We look for the pressure at which InCuO2 (R-3m) has a mean nearest-neighbour distance of 1.9047 Å, within 0.0010 Å, using PBEsol in VASP. Only the settings 0, 3, 6 and 9 GPa are available for runs.

At 6 GPa, the first result is 1.8949 Å. Because pressure usually brings the atoms closer together, a value that is too low calls for 3 GPa next. This run gives 1.9043 Å. The result lies within the tolerance, and the search is done after two runs.